This search looks among 10 crystals of space group Amm2 that contain oxygen for a band gap of 1.2 eV within 0.1 eV. Each candidate is calculated in turn with RPBE in SIESTA 5.4.2. Listed here is volume per atom for the candidates, as found in earlier calculations.

```
candidate    volume per atom (Å³)
TaNbTl6O8                    22.6
Mg2ZrTiO6                    14.4
BaSrZr2O6                    15.2
KHf2BiO6                     14.8
KScHf2O6                     14.4
KLaHf2O6                     14.5
ZrTiSn2O6                    15.4
KYHf2O6                      14.4
Sr3ZrHfTiO9                  14.0
Ba2ZrTiO6                    14.5
```

Guiding the choice is a rule from earlier results for crystals of space group Amm2 that contain oxygen: as volume per atom rises, band gap mostly falls.

The search begins with ZrTiSn2O6, which gives 1.7 eV. Since the result is too high, TaNbTl6O8 is chosen next for its larger volume per atom of 22.6 Å³, and it gives 1.3 eV. Here the result is within the tolerance around the target 1.2 eV, so this is the crystal sought.